I look among 9 crystals of three elements for one with a maximum zone-centre phonon frequency without LO shift of 81.42 cm⁻¹, to within 20.00 cm⁻¹. Each candidate is calculated in turn with r2SCAN+D4 in VASP. From earlier calculations I already have the bulk modulus of each candidate:

```
candidate,structure,bulk modulus (GPa)
CsKTe,half-Heusler,12.74
MgHgTe2,P3m1,40.00
CsKS,half-Heusler,17.36
CdH2O2,P-3m1,55.41
MgHgSe2,P3m1,51.04
K2IBr,P4/mmm,17.17
CsCdSb,P4/nmm,20.69
InB3Sb4,P-43m,81.06
K4SeS,R-3m,19.46
```

For crystals of three elements, earlier results suggest that the maximum zone-centre phonon frequency without LO shift is mostly higher where the bulk modulus is higher. I pick candidates on that basis.

The first crystal I calculate is CdH2O2, with a maximum zone-centre phonon frequency without LO shift of 3779.08 cm⁻¹. Too high, so next a crystal with a lower bulk modulus: CsKTe, at 12.74 GPa. It gives 85.66 cm⁻¹. This is the crystal sought. Search finished after two runs.